To find which of 9 crystals of three elements came to a minimum direct gap of 1.0 eV, within 0.1 eV, candidates were calculated singly in FLEUR with LDA (VWN). Before these calculations, all structures had been relaxed with PBEsol. For all candidates, the mean atomic mass was known beforehand:

| candidate | structure | mean atomic mass (u) |
|---|---|---|
| Al2BN3 | P3m1 | 18 |
| LaAlO3 | Imma | 43 |
| Zn5CdS6 | P3m1 | 53 |
| ScPdSb | half-Heusler | 91 |
| Hf3SnO8 | Cmmm | 65 |
| RbBiTe2 | R-3m | 137 |
| CrIn6O12 | R-3 | 49 |
| Cs2SiF6 | Fm-3m | 45 |
| YInN2 | Cmmm | 58 |

Earlier results for crystals of three elements showed that those with a higher mean atomic mass mostly had a smaller minimum direct gap, and this guided the choice of candidates.

The calculation for Zn5CdS6, the starting candidate, gave 1.5 eV.

Since the value exceeded the target, the next candidate was YInN2, with a higher mean atomic mass of 58 u. Its result was 1.0 eV.

The crystal therefore met the requirement, and the search stopped here.